Here we search for the pressure that gives Pd4SiGe (P-6m2) a change in volume per atom of -1.9 %, within 0.1 %, using PBE in VASP. Only the settings 1.5, 3, 4.5 and 6 GPa are available for runs.

A first run at 1.5 GPa gives -0.9 %. The first result, taken at an end of the range, was too high. That leaves settings on one side only, so we go on with 4.5 GPa, which yields -2.7 %. A linear estimate from the last two runs points to about 3.2 GPa, so we run at 3 GPa, the closest setting, and get -1.8 %. This meets the target within the tolerance, and the search ends.